**Screening arsenic-doped crystals by substitution energy**

Goal: a substitution energy of 6.48 eV, within 0.04 eV, among 11 arsenic-doped crystals. The substitution energy comes from PBE+D3(BJ) calculations in VASP, one candidate at a time.

Earlier calculations already give the change in volume per atom for every candidate. These values are collected in the following table.

| candidate | crystal structure | defect | change in volume (%) |
|---|---|---|---|
| HfO2 | CdI2 type | As-doped, cell of 27 atoms | 8.36 |
| HfTaSe4 | P-6m2 | As-doped, cell of 24 atoms | −0.86 |
| TiWTe2S2 | P-6m2 | As-doped, cell of 24 atoms | −1.40 |
| BiSCl | Pnma | As-doped, cell of 24 atoms | 0.60 |
| Bi2Sb2Se3S3 | R3m | As-doped, cell of 30 atoms | −1.22 |
| TaNbW2Se8 | Pmm2 | As-doped, cell of 24 atoms | −0.50 |
| WMo2Se3S3 | Cm | As-doped, cell of 27 atoms | −1.10 |
| ZrTeSe | P-6m2 | As-doped, cell of 24 atoms | 2.27 |
| Ta2W2Te3Se5 | P3m1 | As-doped, cell of 36 atoms | −0.25 |
| MoTeS | P-3m1 | As-doped, −0.8% biaxial strain in the (0001) plane, cell of 24 atoms | −0.65 |
| VMoSe2S2 | P3m1 | As-doped, cell of 24 atoms | −1.00 |

Among arsenic-doped crystals, the change in volume per atom and the substitution energy have mostly risen together in earlier results: where the change in volume per atom is larger, the substitution energy is usually higher. The search uses this as a guide.

The calculation for As-doped Ta2W2Te3Se5, the first candidate, gives 1.67 eV. That is too low, so the next candidate should have a larger change in volume per atom: As-doped ZrTeSe, with 2.27 %. It gives 1.40 eV. Against the tendency, As-doped ZrTeSe moved the value away from the target. Change in volume per atom is clearly not all that counts. I continue. Since the value is too low, a larger change in volume per atom is needed. As-doped HfO2 has 8.36 % and gives 6.49 eV. That matches the target of 6.48 eV, and the search stops after three runs.